## Selecting from crystals of space group P4/nmm by refractive index

Calculations with PBE in Quantum ESPRESSO are used to find which of 12 crystals of space group P4/nmm has a refractive index of 2.03. Candidates are taken one by one, and a deviation of up to 0.03 is accepted. Earlier calculations give the band gap for each candidate, as listed below.

| candidate | band gap (eV) |
|---|---|
| BaHCl | 3.48 |
| LaClO | 4.10 |
| CaClF | 5.66 |
| LaCuSO | 1.69 |
| CsNaSe | 2.04 |
| CaHCl | 3.91 |
| CsNaTe | 1.98 |
| CsNaS | 2.43 |
| LiBeP | 1.16 |
| SrHCl | 4.03 |
| PbIBr | 1.51 |
| BaIF | 4.08 |

The search relies on a trend seen in earlier results for crystals of space group P4/nmm. Those with a larger band gap mostly have a lower refractive index. The first calculation, for CaHCl, gives 1.86. That is too low, so the next candidate has a smaller band gap: BaHCl, with 3.48 eV. It gives 1.89. Joining the last two results by a straight line suggests a band gap of about 1.47 eV. PbIBr, at 1.51 eV, is the nearest remaining candidate and gives 2.54. Too high. The search moves to a larger band gap and takes CsNaS (2.43 eV). Its result is 1.96. A straight line through the last two results puts the target at a band gap of about 2.32 eV. Of the remaining candidates, CsNaSe comes nearest, with 2.04 eV, and gives 2.03. This is the crystal the search was aiming for.